The question is which of 10 crystals of three elements has a density of 6.87 g/cm³, to within 0.20 g/cm³. We answer it with optB88-vdW calculations in SIESTA 5.4.2, one candidate at a time.

The following table gives the mean atomic mass of each candidate, available before the search.

```
candidate	structure	mean atomic mass (u)
NbAl2Ni9	P4/mmm	56.26
PtWSe4	P2/m	115.80
Si4GeC3	P3m1	27.63
Co2NiSi6	I4/mmm	38.34
KCaCl3	cubic perovskite	37.11
Zr2SeN	P4/mmm	68.86
YAlO3	Pnma	32.78
PdPtGe2	Pmc2_1	111.69
Bi2Te2Se	P2/m	150.43
AlIn4P5	R3m	64.11
```

In earlier results for crystals of three elements, the density is mostly higher where the mean atomic mass is higher. This guides which candidate we examine next.

Starting with AlIn4P5, we find a density of 4.14 g/cm³. To bring the value up, we select PtWSe4, whose mean atomic mass of 115.80 u is higher, and obtain 8.46 g/cm³. To bring the value down, we select PdPtGe2, whose mean atomic mass of 111.69 u is lower, and obtain 10.82 g/cm³. With PdPtGe2, the result moves the wrong way, against the rule of thumb. This means mean atomic mass does not account for everything, and we go on with the search. Since the result is too high, the next candidate has a lower mean atomic mass. For Zr2SeN (68.86 u), we obtain 6.77 g/cm³. With this result, the search finds the crystal that matches the target of 6.87 g/cm³.